The search concerns 13 crystals that contain arsenic, of which one with a band gap of 0.443 eV (within 0.080 eV) is wanted. Each band gap is calculated separately with r2SCAN+D3(BJ) in VASP. The crystal structures had been relaxed beforehand with PBE. The table below gives the mean atomic mass, which is known beforehand for each candidate.

```
candidate          mean atomic mass (u)
ZnGeAs2 (P-4m2)                      72
GaInAsP (Pmm2)                       73
Al2InAsP2 (Cm)                       51
Ga5Sb4As (Imm2)                      91
AlAs (wurtzite)                      51
AlGa3InAs5 (Imm2)                    73
In4SbAs2N (Pm)                       93
GaInAsN (Pm)                         68
AlInSbAs (Pmm2)                      85
In3As2P (Imm2)                       88
ErAs (rock salt)                    121
Al5In3As2P6 (C2)                     51
LaAsTe3 (P2_1/m)                    119
```

It is known from earlier results for crystals that contain arsenic that the band gap is mostly smaller when the mean atomic mass is higher. The search is directed accordingly.

A band gap of 1.641 eV is obtained for the first candidate, Al2InAsP2. This is too high, so a crystal with a higher mean atomic mass is taken next: AlInSbAs, with 85 u. It gives 0.408 eV. The crystal sought is thus found after two runs.